**Search over biaxial strain in the (100) plane for a target minimum direct gap in InAgCl4 (C2/m)**

Using PBE+D3(BJ) in VASP, we searched for the biaxial strain in the (100) plane that brings the minimum direct gap of InAgCl4 (C2/m) to 1.910 eV, with a tolerance of 0.005 eV. The set of settings we were able to run comprises -1.5, -0.75, 0, +0.75 and +1.5 % and nothing else.

The search opened with a run at 0 %, which gave 1.865 eV.

The result lay too low. To learn which way to move, we ran a second calculation at +1.5 %, giving 1.811 eV.

From a linear estimate based on the last two runs we expected the target at about -1.25 %, so we ran at -1.5 %, the closest setting available, and obtained 1.909 eV.

The result matches the target of 1.910 eV within the tolerance, and with three runs made the search was finished.